Finding the number of layers at which MoS2 (P6_3/mmc) reaches a given band gap

I looked for the number of layers at which the band gap of MoS2 (P6_3/mmc) comes to 0.866 eV, within 0.050 eV, using PBE+D2 in Quantum ESPRESSO. Structure relaxation was done earlier, with PBE+D3(BJ). Settings other than 1, 2, 3 and 5 layers cannot be run.

The first setting is 1 layer. The result is 1.783 eV. With the first run at the limit of the range giving a value that was too high, every remaining setting lies on one side of it. Next in line was 2 layers, which gave 1.208 eV.

Since the last step helped but not enough, the next setting is 3 layers, which gives 1.018 eV. Right direction, too short a step. Going further, to 5 layers, gives 0.873 eV. That is close enough to 0.866 eV, so no further runs are needed.